Which of 9 crystals that contain gold has an effective electron mass of 0.255 mₑ, within 0.020 mₑ? The effective electron mass is calculated for one candidate at a time with LDA in GPAW 26.7.0. The table below summarises the band gap for each candidate, taken from earlier calculations.

| candidate | structure | band gap (eV) |
|---|---|---|
| Li5AuCl6 | C2/m | 2.97 |
| TaAu3S4 | P-43m | 0.36 |
| KAuCl4 | I4/mcm | 1.32 |
| Au4BrN | P-43m | 1.02 |
| YAuS2O8 | Amm2 | 1.51 |
| AlAuO2 | R-3m | 0.69 |
| K5AuAsP | P6_3mc | 0.51 |
| AuCSN | P6_3mc | 0.89 |
| In2Au2Se3S | C2 | 0.68 |

For crystals that contain gold, earlier results suggest that the band gap and the effective electron mass mostly rise together. Candidates with a larger band gap are therefore expected to have a larger effective electron mass. We start with AuCSN. Its effective electron mass comes out as 0.471 mₑ. Because the last result exceeds the target, TaAu3S4 is taken next for its smaller band gap of 0.36 eV. Its result is 0.206 mₑ. From the last two points, a straight line suggests a band gap of about 0.46 eV. Among those left, K5AuAsP is closest at 0.51 eV. Its result is 0.261 mₑ. The deviation is within the tolerance. The crystal sought has therefore been found after three runs.